Our target is a density of 5.37 g/cm³, with a tolerance of 0.06 g/cm³. The candidates are 8 crystals of space group Cm that contain oxygen. We compute their densities one by one with MACE-MPA-0 in MACE 0.3.16. The mean atomic mass of each candidate is already known. It is listed below.

```
candidate	mean atomic mass (u)
LiCNO	12.2
MgZn3CdO5	41.3
MnZn5O6	39.8
BaSrTiPbO6	57.6
ZrSi2SnSO7	34.2
TiNbVO6	32.0
AlGa2InO6	37.7
MgCdSn2O6	47.0
```

Earlier results give us a guide for crystals of space group Cm that contain oxygen. The mean atomic mass and the density mostly rise together in them. So a higher mean atomic mass points to a higher density. The first candidate is BaSrTiPbO6. Its density comes out as 6.74 g/cm³. We are above the target. We therefore move to a lower mean atomic mass. The candidate MgZn3CdO5 has 41.3 u and gives 5.21 g/cm³. This is too low. So we choose a crystal with a higher mean atomic mass: MgCdSn2O6, with 47.0 u. It gives 5.78 g/cm³. Consider the range that the search rule and the earlier results allow. The wanted mean atomic mass lies between 41.3 u and 47.0 u. We check the untried candidates against this range. None of them falls inside it. The best result remains 5.21 g/cm³, obtained for MgZn3CdO5.